### Adjusting the pressure to reach a wanted lattice parameter a in NiCu3 (Cmmm)

We want the pressure at which NiCu3 (Cmmm) has a lattice parameter a of 2.615 Å. A deviation of up to 0.001 Å is acceptable. The calculations use AM05 in SIESTA 5.4.2. Only the settings 0, 1.5, 3, 4.5 and 6 GPa are available for the calculations.

At 0 GPa, the calculation gives 2.638 Å. We have a value that is too high. It is known that pressure usually shortens the lattice parameters. That points the search toward 1.5 GPa. With 1.5 GPa we obtain 2.625 Å.

From the last two points, a straight line predicts the target at roughly 2.7 GPa. We choose 3 GPa, which is closest. The result is 2.619 Å. A straight line through the last two runs reaches the target at about 4.0 GPa. The nearest available setting is 4.5 GPa. It gives 2.615 Å. This lies within the tolerance, so we are done.

The table that follows repeats each run described above. The runs are given in the order in which they were made.

| pressure (GPa) | a (Å) |
|---|---|
| 0 | 2.638 |
| 1.5 | 2.625 |
| 3 | 2.619 |
| 4.5 | 2.615 |